Screening crystals of space group I-4m2 by Fermi velocity

For 12 crystals of space group I-4m2, PBE calculations in SIESTA determine the Fermi velocity one crystal at a time until one matches 10.962 ×10⁵ m/s within 0.400 ×10⁵ m/s.

The table below shows the volume per atom of each candidate, as found in earlier calculations.

| candidate | volume per atom (Å³) |
|---|---|
| SnPb | 31.3 |
| Cu2PtRh | 13.6 |
| AlNiAu | 17.3 |
| Cu2AgIr | 14.2 |
| TaSi | 17.0 |
| GePb | 27.0 |
| InPb | 31.3 |
| TiAlAgRu | 15.4 |
| GaSi | 17.4 |
| SiSn | 22.3 |
| GaSb | 24.9 |
| SiPb | 25.2 |

Earlier results for crystals of space group I-4m2 show that those with a larger volume per atom mostly have a higher Fermi velocity. This guides the choice among the candidates.

We start with SiSn, whose Fermi velocity comes out as 12.190 ×10⁵ m/s. To bring the value down, the next candidate is GaSi, with a smaller volume per atom of 17.4 Å³. It gives 11.089 ×10⁵ m/s. GaSi meets the target with 11.089 ×10⁵ m/s, after two runs.